The aim is a density of 7.05 g/cm³ for MoTe2 (P6_3/mmc), within 0.03 g/cm³, and the biaxial strain in the (0001) plane needed for it is determined by calculation (optB88-vdW, CP2K 2026.2). Runs are possible at -3, -1.5, 0, +1.5 and +3 % and at no other settings.

A first run was made at 0 %, giving 7.21 g/cm³. The value obtained so far is too high. Since stretching a crystal usually lowers its density, the next run is made with +3 %, which gives 6.91 g/cm³. According to a straight line through the last two points, the target lies at about +1.6 %. A run at the nearest setting, +1.5 %, yielded 7.06 g/cm³. The value is accepted, since it falls within the tolerance of the target. The search ends after three runs.

All completed runs are given in the following table, listed in the order in which they were made.

```
strain (%)	density (g/cm³)
0	7.21
3	6.91
1.5	7.06
```